What biaxial strain in its plane gives ZnCdCl4 (single layer) the band gap we want?

At which biaxial strain in its plane does the band gap of ZnCdCl4 (single layer) reach 3.98 eV, give or take 0.01 eV? Calculations with PBE in VASP 6.6.1 can answer that. Only 0, +1, +2 and +3 % are available as settings for the runs.

The first run, at 0 %, gives 4.02 eV. The opening run sat at one end of the range of settings, and its value was too high. With only one direction left to explore, we move to +2 %, which produces 3.91 eV. A linear estimate from the last two runs points to about +0.7 %. The nearest setting we can use is +1 %, and it gives 3.98 eV. With this result inside the tolerance, the search is complete after three runs.